The lattice parameter c of SnO2 (C2/m) depends on the share of Sn replaced by Zr. We seek the setting that gives 7.088 Å, within 0.007 Å, using calculations with PET-OMat-S+D3(BJ) in UPET. Runs may be carried out at 0, 25, 50, 75 and 100 %, and at no other settings.

At 25 %, the initial run gives 6.959 Å.

This is too low. With a single run the direction is not yet known, so a second run is made at 50 %. It gives 7.024 Å.

A linear estimate from the last two results places the target near 75 %. We therefore run at 75 %, the nearest setting available, and obtain 7.068 Å.

The last step went in the right direction but not far enough, so we go further, to 100 %. This gives 7.086 Å.

The result therefore meets the target within the tolerance. In total, four runs were needed.